## Target volume per atom for TiSi (Pnma): search over biaxial strain in the (001) plane

The biaxial strain in the (001) plane is sought at which TiSi (Pnma) has a volume per atom of 14.968 Å³, to within 0.020 Å³. The volume per atom is calculated with r2SCAN using the unnamed code. Runs can be performed at -0.5, 0, +0.5 and +1 %, and at no other setting.

The first run, at 0 %, gives 14.738 Å³. It is known that stretching a crystal usually gives it more volume. As the value was too low, the search moved to +1 %, and the result was 14.960 Å³. This meets the target within the tolerance. In total, two runs were needed.